We look for the strain along [001] under uniaxial stress that brings the density of AgTe2Se (I4/mmm) to 7.16 g/cm³, allowing a deviation of 0.01 g/cm³. Each run uses r2SCAN in VASP 6.6.1. Calculations can only be carried out at the following settings: -4.5, -3, -1.5 and 0 %.

The search begins with a run at 0 %, which gives 7.09 g/cm³. It is known that stretching a crystal usually lowers its density. Since the value so far is too low, this points the search toward -1.5 %, and that setting gives 7.13 g/cm³. From a straight line through the two latest points, the target should be near -2.6 %. At -3 %, the nearest possible setting, we get 7.16 g/cm³. Since this value lies within the tolerance, no further run is needed.